# Searching crystals that contain boron for a target effective hole mass

This search goes through 9 crystals that contain boron one at a time, calculating the effective hole mass with PBEsol in VASP, until one reaches 0.53 mₑ within 0.04 mₑ.

The table gives the band gap of each candidate, taken from earlier calculations.

```
candidate,band gap (eV)
AlBO3 (R-3c),5.758
GaIn2BAs4 (I-4),0.439
GaBTeO2 (Cc),0.984
B2PN (Pmc2_1),0.701
B8P3N5 (Cm),0.978
Y2In3BN6 (Cm),0.542
B3SbAsP (Cm),0.563
SiBPN4 (R3),4.099
B3P2C6N (P1),1.460
```

Earlier results for crystals that contain boron suggest that the effective hole mass is mostly larger where the band gap is larger, and the search uses this as a guide. Starting with B8P3N5, we obtain 0.32 mₑ. Since the value falls short, we chose B3P2C6N, with a larger band gap of 1.460 eV, and obtained 0.37 mₑ. Too low. A larger band gap should help, so SiBPN4 (4.099 eV) comes next, giving 1.14 mₑ. The closest result was 0.37 mₑ, obtained for B3P2C6N. That is not close enough, as the results and the guiding rule indicate a band gap between 1.460 eV and 4.099 eV, and no candidate left untried lies in that range. The search therefore closes without a result.